The candidates are 13 crystals that contain lead. The goal is a formation energy of -3.068 eV/atom, within 0.100 eV/atom. Each candidate is calculated separately with LDA in SIESTA.

The following table lists the volume per atom of each candidate. These values come from earlier calculations.

| candidate | volume per atom (Å³) |
|---|---|
| Ga2Pb2Te5 (P-3m1) | 28.5 |
| Pb2SeS (P4/mmm) | 26.7 |
| BaPb2P2 (P-3m1) | 28.9 |
| Pb6TeSe5 (P-6m2) | 35.4 |
| Ge3Pb (P-4m2) | 26.8 |
| BaSrPb2O6 (Imm2) | 15.2 |
| HfAl2PbO6 (P4/mmm) | 9.8 |
| GePbCO (P3m1) | 15.8 |
| PbSb2Te4 (R-3m) | 31.9 |
| HfPbO3 (cubic perovskite) | 13.6 |
| AgSnPb (Fmmm) | 23.7 |
| SnPbP2 (R3m) | 29.8 |
| Sr2HfPbO6 (C2/m) | 13.8 |

For crystals that contain lead, earlier results show a trend. Where the volume per atom is larger, the formation energy is mostly higher. The choice of candidates follows this trend. Ga2Pb2Te5 is calculated first. It gives -0.215 eV/atom. The value exceeds the target. A crystal with a smaller volume per atom is chosen next: HfAl2PbO6, at 9.8 Å³. It gives -2.997 eV/atom. The target of -3.068 eV/atom is met by this crystal. The search stops after two runs.